# Finding the biaxial strain in the (010) plane that gives ReB4 (Immm) a chosen volume per atom

We want the biaxial strain in the (010) plane that brings the volume per atom of ReB4 (Immm) to 8.655 Å³. A deviation of up to 0.020 Å³ is accepted. The runs use PBE, in GPAW. Runs are only possible at 0, +0.75, +1.5 and +2.25 %.

The first run is at 0 %. It gives 8.418 Å³.

The result so far is too low. Physics gives a guide here: stretching a crystal usually gives it more volume. Following it, we choose +0.75 % and obtain 8.506 Å³.

A straight line through the last two runs reaches the target at about +2.02 %. The nearest setting available is +2.25 %. It gives 8.689 Å³.

The target is now bracketed by +0.75 % and +2.25 %. In between lies +1.5 %. There the value is 8.597 Å³.

Settings +1.5 % and +2.25 % sit next to each other. Their results lie either side of 8.655 Å³. Neither falls within the tolerance. The best available is +2.25 %, at 8.689 Å³. Drawing a line between the two results gives about +1.97 %.